Screening of crystals of four elements for a given formation energy

We looked for a formation energy of -0.8245 eV/atom, within 0.1000 eV/atom, among 12 crystals of four elements. One candidate at a time was calculated with PBE in VASP 6.6.1. For each candidate, the mean nearest-neighbour distance has been calculated previously. The values are collected below.

| candidate | structure | mean nearest-neighbour distance (Å) |
|---|---|---|
| NaFeP2S7 | C2 | 2.1596 |
| MgZnGe2O6 | R3 | 1.9227 |
| Mg2BeSeS2 | P3m1 | 2.3120 |
| ZrRuSn2O6 | R3m | 2.0777 |
| EuFe2AsP | I4mm | 2.4054 |
| Al2GaInSb4 | P-4m2 | 2.7222 |
| LaTiTaO6 | P312 | 2.0348 |
| ZrSnSe2S2 | P222_1 | 2.4730 |
| Nb2SbAsO10 | Pm | 1.8880 |
| Y4PClO4 | P2/m | 2.3701 |
| Rb2K2Se3S3 | Cm | 2.6869 |
| LuAlIn2O6 | P4/mmm | 2.0684 |

In earlier results for crystals of four elements, crystals whose mean nearest-neighbour distance is larger mostly have a higher formation energy. We rely on this trend when selecting candidates. The first candidate was Mg2BeSeS2, with a formation energy of -1.1109 eV/atom. Since the value was below the target, we chose a crystal with a larger mean nearest-neighbour distance. The choice was EuFe2AsP, at 2.4054 Å, which gave -0.7680 eV/atom. The target was reached with EuFe2AsP, at -0.7680 eV/atom.